# Selecting from crystals that contain zinc on the basis of band gap

One at a time, 9 crystals that contain zinc are calculated with PBE0@PBE in GPAW 26.7.0 until one shows a band gap of 3.4 eV, within 0.1 eV. The structures used here had been relaxed beforehand with LDA.

Each candidate's mean atomic mass is known beforehand and appears in the table below.

```
candidate        mean atomic mass (u)
MgZn2O3 (P3m1)                     34
Zn5CdO6 (Cm)                       45
Mg3ZnO4 (P3m1)                     25
ZnCd5Te6 (P3m1)                   116
CsZnBP2O8 (P-1)                    31
Zn2Al3GaO8 (Cm)                    29
Zn3CdSe3S (R3m)                    72
ZnAlGaO4 (R3m)                     32
ZnHgF4 (Cmmm)                      57
```

The choice is guided by earlier results for crystals that contain zinc: in these, a higher mean atomic mass mostly comes with a smaller band gap.

First comes ZnAlGaO4, with a band gap of 4.8 eV.

Since the result is too high, the next candidate has a higher mean atomic mass. This is ZnHgF4, at 57 u, and it gives 4.3 eV.

Next, because the value is too high, comes Zn3CdSe3S, whose mean atomic mass of 72 u is higher. Its result is 3.0 eV.

No crystal was found. According to the guiding rule and the values computed so far, the wanted structure should have a mean atomic mass between 57 u and 72 u, but no untried candidate has a value in that range. The closest result was the 3.0 eV obtained for Zn3CdSe3S.